We look for a crystal among 10 crystals that contain nickel with a degree of spin polarisation near the Fermi level of 55.5 %, to within 2.0 %. Each candidate is calculated separately, using LDA in GPAW 26.7.0.

The table below lists the mean nearest-neighbour distance of every candidate, as known from earlier calculations.

```
candidate,mean nearest-neighbour distance (Å)
AlCoNi (half-Heusler),2.32
VNiSi (half-Heusler),2.33
MnNiAg2 (P4/mmm),2.63
MnCoNi2 (C2/m),2.39
Cs2TlNiF6 (Fm-3m),2.19
CoNiC2 (P4/mmm),2.12
FeCoNi2 (C2/m),2.42
NiCu (P3m1),2.43
NiRh2 (P-3m1),2.53
MnGaNi2 (I4/mmm),2.47
```

For crystals that contain nickel, earlier results suggest that the degree of spin polarisation near the Fermi level is mostly lower when the mean nearest-neighbour distance is larger. The choice of candidates follows this trend.

Our first calculation, for Cs2TlNiF6, gives a degree of spin polarisation near the Fermi level of 100.0 %. Too high, so we choose a larger mean nearest-neighbour distance. The next candidate is NiCu (2.43 Å), which gives 56.3 %. This is the crystal the search was looking for.